# NiAs (NiAs type): biaxial strain in the (11-20) plane required for a target volume per atom

The volume per atom of NiAs (NiAs type) is to be brought to 13.685 Å³ (tolerance 0.010 Å³) by varying the biaxial strain in the (11-20) plane. Each run uses LDA in CP2K. Available settings for the runs: -1, 0, +1 and +2 %. No other values can be run.

First run at 0 %: 13.502 Å³. The value is too low. Stretching a crystal usually gives it more volume, so the search moves to +1 %, which gives 13.600 Å³. A straight line through the last two runs reaches the target at about +1.9 %. Nearest available setting +2 %: 13.687 Å³. The target was 13.685 Å³, and this result is within tolerance. Done.